This search looks for the pressure that gives LiZn3B (P6/mmm) a mean nearest-neighbour distance of 2.2806 Å ± 0.0030 Å. The runs are made with PBE in GPAW 26.7.0. Results can be obtained at 0, 3, 6, 9 and 12 GPa only.

A first calculation at 0 GPa yields 2.3318 Å. So far the value is too high. It is known that pressure usually brings the atoms closer together. This points to 6 GPa as the next setting. The result is 2.2952 Å.

A straight line through the last two runs reaches the target near 8.4 GPa. The nearest available setting is 9 GPa, which gives 2.2810 Å. This lies within the tolerance. The search ends after three runs.